# Finding the biaxial strain in the (001) plane that gives NbGa3 (I4/mmm) a chosen density

The question is this. At which biaxial strain in the (001) plane does the density of NbGa3 (I4/mmm) reach 7.82 g/cm³, within 0.02 g/cm³? We answer it with calculations using r2SCAN in the unnamed plane-wave code. Runs can only be made at -1.5, -0.75, 0, +0.75 and +1.5 %.

Our first run is at -1.5 %. It yields 8.20 g/cm³. Here the result is too high. Since stretching a crystal usually lowers its density, we can tell where to look rather than guess. The next run uses 0 %, and it yields 8.00 g/cm³.

A straight line through the last two runs reaches the target at about +1.35 %. The nearest available setting is +1.5 %, which gives 7.82 g/cm³. We are now within the tolerance, and the search is complete.

The runs described so far are gathered below. Each row is one run, listed in the order in which it was made.

| strain (%) | density (g/cm³) |
|---|---|
| -1.5 | 8.20 |
| 0 | 8.00 |
| 1.5 | 7.82 |